A density of 5.87 g/cm³, to within 0.10 g/cm³, is wanted from among 15 crystals of space group Cm. The density is worked out in VASP 6.6.1 with PBE, one crystal at a time.

Known in advance for every candidate is its mean atomic mass, given here.

```
candidate     mean atomic mass (u)
Si5GeSn4                      68.8
Mg10Al3Tl                     37.7
Al6Sb2As3P                    55.1
Ge2BiSbSe5                    96.8
Zn6TeS5                       56.7
Mg2Zn2Cd2S5O                  48.4
Al2Ga3InAs5N                  63.9
Si4Ge2Sn3C3                   54.1
Ge6SnTe6Se                    99.9
ScAlGa4As6                    66.7
SbAs3Te5Se                   106.3
Al5Ga3Sb8                     82.4
Mg3ZnSe4                      56.8
B6PN5                         13.8
MgZrO3                        32.7
```

In earlier results for crystals of space group Cm, the density was mostly higher where the mean atomic mass was higher. This rule, limited to crystals of space group Cm, informs the selection.

Starting with B6PN5, the result is 3.33 g/cm³.

That is too low, so next comes a crystal with a higher mean atomic mass: Al5Ga3Sb8, at 82.4 u. It gives 4.54 g/cm³.

Since the value is too low, SbAs3Te5Se is chosen for its higher mean atomic mass of 106.3 u. Its result is 5.88 g/cm³.

This crystal is the one sought. The search is complete after three runs.